Using r2SCAN in VASP, we searched for the strain along [001] under uniaxial stress that brings the volume per atom of ZrTiSi3Ge (C2) to 16.12 Å³, with a tolerance of 0.02 Å³. Only the settings 0, +1.2, +2.4 and +3.6 % were available for runs, and no values between them have been computed.

Our starting point was 0 %, where the calculation gave 15.78 Å³. The value obtained so far was too low, and since stretching a crystal usually gives it more volume, the search moved to +2.4 %, which gave 16.00 Å³. From a linear estimate based on the last two runs we expected the target at about +3.7 %, so we ran at +3.6 %, the closest setting available, and obtained 16.12 Å³. This lies within the tolerance, so the search ended here after three runs.

All of the runs described above appear in the next table, listed in the sequence in which they were made.

```
strain (%)  volume per atom (Å³)
0                          15.78
2.4                        16.00
3.6                        16.12
```